**The volume per atom of AlN (wurtzite) as a function of biaxial strain in the (0001) plane: work so far**

For AlN (wurtzite), the task is to tune the biaxial strain in the (0001) plane until the volume per atom is 10.483 Å³, within 0.010 Å³. Each setting is calculated with PET-MAD-S 1.6 in UPET. The calculations can be done at -0.5, 0, +0.5 and +1 % and at no other settings.

The first run, at 0 %, gives 10.407 Å³.
Our current value was too low. Physics helps here: stretching a crystal usually gives it more volume. That fixes the side of the next setting, +1 %, and the run there gave 10.557 Å³.
The last two runs define a straight line that crosses the target at about +0.51 %. At +0.5 %, the closest setting we can use, the result is 10.483 Å³.
This result is inside the tolerance, so the search is complete.